Which of 16 crystals that contain oxygen has an effective electron mass of 0.763 mₑ, within 0.030 mₑ? The effective electron mass is calculated for one candidate at a time, with SCAN in VASP. The structures used here were obtained beforehand by relaxation with PBEsol. Listed below, for each candidate, is the minimum direct gap as obtained in earlier calculations.

```
candidate,structure,minimum direct gap (eV)
MoTe3O12,Im-3m,0.855
LaNbPb2O6,Fm-3m,1.904
ZrTiO4,P2_1/m,3.822
Sr3ZrSn2O9,Cmmm,3.697
LaAlO3,R-3c,4.611
MgZnO2,Pmn2_1,2.303
AlGaCu2O4,P-3m1,2.632
Si3CO8,C2/m,3.597
LuGa2InO6,R3,3.241
GeSnO4,P6_3,3.088
YAlO3,cubic perovskite,4.029
AlBiO3,R3c,3.291
LaScCdO4,I4mm,2.117
LuAlGa2O6,Cm,3.770
ZrGeO4,P4/nbm,4.184
KGaO2,P6_3/mmc,1.852
```

A trend known from earlier results for crystals that contain oxygen was used: a larger minimum direct gap mostly goes with a larger effective electron mass.

1. The search begins with AlBiO3, which gives 0.401 mₑ.
2. The last value lies below the target. Moving to a larger minimum direct gap, LaAlO3 (4.611 eV) is calculated, and 0.770 mₑ is obtained.

The target of 0.763 mₑ is matched within the tolerance by this crystal, and the search was closed after two runs.